# Search of crystals with the rock-salt structure for a given band gap

The 10 crystals with the rock-salt structure are searched for a band gap of 9.02 eV, within 0.30 eV, by calculating one candidate at a time with G0W0@PBEsol in VASP. The crystal structures were relaxed beforehand with PBEsol.

The candidates, with their known mean atomic mass:

```
candidate  mean atomic mass (u)
CsCl                      84.18
KI                        83.00
LiCl                      21.20
GeTe                     100.11
CaO                       28.04
BaO                       76.66
GaN                       41.87
PbS                      119.63
BaSe                     108.15
LiF                       12.97
```

For crystals with the rock-salt structure, earlier results link a higher mean atomic mass mostly to a smaller band gap. The search uses this to choose candidates.

For CsCl, the first candidate, the band gap is 7.62 eV.

The result is too low, so BaO follows, with a lower mean atomic mass of 76.66 u. It yields 3.22 eV.

The result for BaO moved away from the target, against the rule of thumb, so mean atomic mass is not all that counts. The search goes on. Since the value is too low, the search moves to a lower mean atomic mass: CaO (28.04 u), giving 6.01 eV.

Too low, hence a lower mean atomic mass. LiF, at 12.97 u, gives 13.58 eV.

The last two results, joined by a straight line, reach the target at a mean atomic mass of about 22.05 u. Of the remaining crystals, LiCl with 21.20 u is closest. It gives 9.05 eV.

The value falls inside the tolerance, so the search stops with this crystal.